## Looking through crystals that contain phosphorus for a given formation energy

Which of 12 crystals that contain phosphorus has a formation energy of -0.5206 eV/atom, within 0.0200 eV/atom? To find out, the formation energy is calculated with PBE in VASP 6.6.1 for one candidate at a time.

As a starting point, earlier calculations supply the volume per atom of each candidate, summarised below.

| candidate | structure | volume per atom (Å³) |
|---|---|---|
| AlGa2P3 | C222_1 | 20.9 |
| In3BAs2P2 | R3m | 24.1 |
| Al7InAs3P5 | Cm | 22.5 |
| Ga2In3As4P | R3m | 26.7 |
| Sc2Fe7P4 | Pmn2_1 | 12.5 |
| Al4AsP3 | P-4m2 | 21.5 |
| TaMnMoP3 | R3 | 14.3 |
| GaInP2 | P3m1 | 23.6 |
| Al2Ga2SbAs2P | P2 | 24.4 |
| CoNiPCl | P3m1 | 15.9 |
| Ta2Ag2P3Cl3 | Amm2 | 19.8 |
| CdHgPCl | P3m1 | 29.6 |

To guide the choice, we rely on earlier results for crystals that contain phosphorus: in these, a larger volume per atom is mostly found together with a higher formation energy.

1. For Al4AsP3, the first candidate, the calculation yields -0.5885 eV/atom.
2. Too low. Following the rule of thumb, we move to a larger volume per atom and calculate GaInP2 (23.6 Å³), which gives -0.2821 eV/atom.
3. Drawing a straight line through the last two results, we expect the target near a volume per atom of 22.0 Å³. The closest remaining candidate is Al7InAs3P5 (22.5 Å³), which yields -0.5211 eV/atom.

This is close enough to the target of -0.5206 eV/atom, so this is the crystal we set out to find.